# A target band gap among crystals of space group Cm that contain sulfur

The goal is to find, among 11 crystals of space group Cm that contain sulfur, a crystal whose band gap is 1.220 eV to within 0.060 eV. The band gap was computed with PBEsol in the unnamed code, candidate by candidate.

These are the candidates, along with their mean atomic mass, which is already known:

| candidate | mean atomic mass (u) |
|---|---|
| Hg5Se2S3 | 126 |
| Ge3TeSeS | 76 |
| Cd10Se9S | 93 |
| Mg2ZnHgS4 | 55 |
| MgHgS2 | 72 |
| Mg4Te3S | 64 |
| Ag2P2Te3S3 | 76 |
| Cd5Se2S3 | 82 |
| Zn5Se2S3 | 58 |
| ZnCu2SnSe3S | 73 |
| Cd2SeS | 84 |

Among crystals of space group Cm that contain sulfur, the earlier data show mean atomic mass and band gap mostly moving in opposite directions: a higher mean atomic mass usually means a smaller band gap. The choice of candidates follows that.

Starting with Ag2P2Te3S3, the calculated band gap is 0.147 eV. Too low. Moving to a lower mean atomic mass, the next candidate is Mg2ZnHgS4 (55 u), which gives 1.207 eV. This one meets the target of 1.220 eV, so the search ends here after two runs.